Locating the strain along [0001] under uniaxial stress that yields the required volume per atom in Na2TaNbO6 (R3)

This entry records a search for the strain along [0001] under uniaxial stress that brings the volume per atom of Na2TaNbO6 (R3) to 12.20 Å³, with a tolerance of 0.01 Å³. Each run uses PBE in GPAW. Calculations are available only at -0.75, 0, +0.75 and +1.5 %.

The first run, at +1.5 %, gives 12.34 Å³. At this stage the result is too high. It is known that stretching a crystal usually gives it more volume, so the search moved to 0 %, which gave 12.24 Å³. On a linear estimate from the two latest runs, the target lies near -0.60 %. The nearest setting is -0.75 %, giving 12.19 Å³. That is close enough to the target of 12.20 Å³, and the search stops after three runs.